**Finding a crystal with a set bulk modulus among crystals of three elements**

The question was which of 15 crystals of three elements has a bulk modulus of 208 GPa, within 7 GPa. We calculated the bulk modulus for one candidate at a time with SevenNet-0 in SevenNet.

Earlier calculations had given the mean nearest-neighbour distance for every candidate, as shown in the following table.

```
candidate	mean nearest-neighbour distance (Å)
Zn2PBr (P-6m2)	2.540
CoNiP2 (P-3m1)	2.280
Ce2YO3 (P-3m1)	2.453
RbCdBr3 (cubic perovskite)	3.019
YBiO3 (P3m1)	2.329
MnFePt6 (P4/mmm)	2.739
Ti3Al2Ga (C2/m)	2.807
ZrHf5N6 (C2/m)	2.254
Mg2MnB6 (C2/m)	1.907
Hf3AlC (Pm-3m)	2.430
Li6Hf2Se7 (C2/c)	2.599
Hf2GaC (P6_3/mmc)	2.449
AlIn3O6 (R-3)	2.052
Al3NiPt (P3m1)	2.485
Hf2Si3Ge (C2)	2.643
```

The choice followed earlier results for crystals of three elements, in which a larger mean nearest-neighbour distance was mostly accompanied by a lower bulk modulus. We started with Ti3Al2Ga, which gave 116 GPa. Too low. The next candidate, Hf2GaC, had a smaller mean nearest-neighbour distance of 2.449 Å and came out at 123 GPa. This was too low, so a crystal with a smaller mean nearest-neighbour distance came next: AlIn3O6, whose mean nearest-neighbour distance is 2.052 Å. It gave 164 GPa. The result fell short of the target, so we went to Mg2MnB6, whose mean nearest-neighbour distance of 1.907 Å is smaller. It gave 202 GPa. This was the crystal we were looking for, so the search ended after four runs.